Screening of crystals that contain gallium for a target band gap

Which of 12 crystals that contain gallium has a band gap of 0.431 eV, within 0.100 eV? The band gap is calculated with LDA in CP2K, one candidate at a time.

The following table lists the volume per atom for every candidate, taken from earlier calculations.

| candidate | volume per atom (Å³) |
|---|---|
| AlGaInTe3 (C2/m) | 25.770 |
| ScZnGaO4 (R3m) | 10.993 |
| GaAlN2 (Pmc2_1) | 10.685 |
| AlGa3SbAs3 (Pmm2) | 23.630 |
| Ga2SeS (Cm) | 22.160 |
| Ga3InBBi5 (R3m) | 29.552 |
| GaAlN2 (R-3m) | 8.670 |
| Al2GaSbAs2 (P3m1) | 24.259 |
| Ga2GeTe4 (I-4m2) | 26.315 |
| GaInSe2 (P3m1) | 25.862 |
| Zn2GaIn3O8 (Cm) | 12.111 |
| Al3GaTe4 (I422) | 26.454 |

Earlier results for crystals that contain gallium show that those with a larger volume per atom mostly have a smaller band gap. This guides the choice among the candidates.

Starting with Ga3InBBi5, the result is 0.000 eV. The value is too low. With a smaller volume per atom of 26.454 Å³, Al3GaTe4 is next and gives 0.000 eV. Since the value lies below the target, AlGa3SbAs3 is chosen next for its smaller volume per atom of 23.630 Å³. It yields 0.425 eV. This is the crystal that was looked for, and the search stops here.